Calculations with PBEsol in Quantum ESPRESSO 7.5 are performed on one candidate at a time to find which of 11 crystals that contain cadmium has an elastic constant C44 of 35.3 GPa, within 2.0 GPa.

Values of the formation energy are available from earlier calculations for all candidates and are collected in the table below.

```
candidate          formation energy (eV/atom)
MgCdHgTe3 (P3m1)                       -0.430
ZnCdHgTe3 (P3m1)                       -0.272
CdZnS2 (P3m1)                          -0.694
Na2Cd3Te4 (P-43m)                      -0.488
HgCdTe2 (R3m)                          -0.243
MgCdS2 (I-42d)                         -1.025
Cd2HgF6 (P-3m1)                        -1.909
Mg2ZnCdO4 (P4mm)                       -1.920
Be2CdN2 (P-3m1)                        -0.512
AlInCdSe4 (I-4)                        -0.653
Al2CdS4 (spinel)                       -1.012
```

Earlier results indicate that, within crystals that contain cadmium, the elastic constant C44 mostly falls as the formation energy rises: those with a higher formation energy have a lower elastic constant C44. The search was directed on this basis.

The first candidate is Mg2ZnCdO4, for which an elastic constant C44 of 76.1 GPa is obtained.

To lower the result, a crystal with a higher formation energy is selected: CdZnS2 (-0.694 eV/atom). Its calculation yields 19.5 GPa.

From a straight line through the last two points, the target is expected near a formation energy of -1.036 eV/atom. Among those remaining, MgCdS2 (-1.025 eV/atom) is nearest, and its calculation gives 26.4 GPa.

This result is too low, so a crystal with a lower formation energy is taken next: Cd2HgF6, with a formation energy of -1.909 eV/atom. It gives 36.6 GPa.

This crystal is therefore the one that was sought, and the search was concluded after four runs.